The question is which of 15 crystals that contain selenium has a minimum direct gap of 2.15 eV, within 0.10 eV. To answer it, the minimum direct gap is calculated with HSE06 in VASP, one candidate after the other. The structures used here come from an earlier relaxation with r2SCAN.

For every candidate, the mean atomic mass is known in advance and given below.

<table>
<tr><th>candidate</th><th>structure</th><th>mean atomic mass (u)</th></tr>
<tr><td>Ge3Te2Se</td><td>I4/mmm</td><td>92</td></tr>
<tr><td>Sr2Cu2SeSF2</td><td>P4mm</td><td>56</td></tr>
<tr><td>Zn2GaAgSe4</td><td>I-42m</td><td>78</td></tr>
<tr><td>LaSeF</td><td>P6_3/mmc</td><td>79</td></tr>
<tr><td>TiZnCu2Se4</td><td>I-42m</td><td>70</td></tr>
<tr><td>Ca2SeS</td><td>P-4m2</td><td>48</td></tr>
<tr><td>MgAg2GeSe4</td><td>I-42m</td><td>79</td></tr>
<tr><td>RhPSe</td><td>P2_13</td><td>71</td></tr>
<tr><td>Cu2B2SeS3</td><td>C2</td><td>40</td></tr>
<tr><td>MgAlGaSe4</td><td>I-4</td><td>62</td></tr>
<tr><td>Tl3AsSe3</td><td>R3m</td><td>132</td></tr>
<tr><td>Li2GeSe3</td><td>Imm2</td><td>54</td></tr>
<tr><td>MgZn3SeS3</td><td>P3m1</td><td>49</td></tr>
<tr><td>Mg2GaCuSe4</td><td>I-42m</td><td>62</td></tr>
<tr><td>BeAg2PbSe4</td><td>I-4</td><td>93</td></tr>
</table>

The choice here is guided by earlier results for crystals that contain selenium: a higher mean atomic mass mostly comes with a smaller minimum direct gap.

For Zn2GaAgSe4, the first candidate, the calculated minimum direct gap is 1.84 eV. The result lies below the target. The next candidate therefore has a lower mean atomic mass: RhPSe, at 71 u, which gives 2.15 eV. This is the crystal that was sought, and no further candidates need to be checked.